The strain along [001] under uniaxial stress at which Zr3HfO8 (P-4m2) attains a given density

The question is at which strain along [001] under uniaxial stress the density of Zr3HfO8 (P-4m2) reaches 6.86 g/cm³, within 0.01 g/cm³. Calculations with PET-OMat-S in UPET answer it. No settings other than 0, +1.2, +2.4 and +3.6 % were accessible to the calculations.

At 0 %, the first run yields 7.00 g/cm³.

The result is too high, and because stretching a crystal usually lowers its density, the search moves to +2.4 %, where the value is 6.86 g/cm³. This is close enough to the target, and two runs suffice.